Which of 14 crystals of space group Cm reaches a formation energy of -0.8910 eV/atom within 0.1000 eV/atom? We answer this by calculating each candidate in turn with SevenNet-l3i5 in SevenNet.

The table below lists the volume per atom of every candidate from earlier calculations.

| candidate | volume per atom (Å³) |
|---|---|
| Ga3InSb2AsP | 27.16 |
| Mg2Zn3CdO6 | 13.05 |
| Ba2SrTi3O9 | 13.15 |
| AlIn2B2P5 | 17.44 |
| Zn2HgO3 | 14.27 |
| Al3Co2Ag2 | 15.11 |
| Sc3Al2InN6 | 10.81 |
| GaIn5Sb5P | 33.63 |
| BaSr3Sn2O8 | 15.86 |
| GaInSbP | 27.97 |
| MgZn3Cd2O6 | 13.82 |
| Si7Ge3Sn2 | 23.42 |
| ZnCd2Hg3Te3Se3 | 32.33 |
| MgZnAl4O8 | 10.05 |

Earlier results for crystals of space group Cm show that those with a larger volume per atom mostly have a higher formation energy. This guides the choice of candidates.

Our first calculation, on AlIn2B2P5, returns -0.1836 eV/atom. Too high. The next candidate, Mg2Zn3CdO6, has a smaller volume per atom (13.05 Å³) and yields -1.7483 eV/atom. A linear estimate from the last two results suggests a volume per atom of about 15.46 Å³. Among those left, Al3Co2Ag2 is nearest, at 15.11 Å³. Its result is -0.1837 eV/atom. A linear estimate from the last two results suggests a volume per atom of about 14.18 Å³. Among those left, Zn2HgO3 is closest with 14.27 Å³. Its result is -0.9520 eV/atom. This crystal is the one the search looks for, so it ends here.